# Search over thickness of a hydrogen-capped film with (11-20) faces for a prescribed band gap in Si2GeSn (R3m)

Target: a band gap of 1.80 eV (tolerance 0.06 eV) for Si2GeSn (R3m), adjusted through the thickness of a hydrogen-capped film with (11-20) faces. Method: HSE06, the unnamed code. All crystal structures were relaxed beforehand with r2SCAN. The computed settings are restricted to 4.1, 6.2, 8.3 and 10.3 Å.

The search starts at 10.3 Å, with a result of 1.64 eV. An end setting was used first and its value is too low. Only one side is left to search, and 8.3 Å comes next, with 1.81 eV. This is within the tolerance, and the search ends after two runs.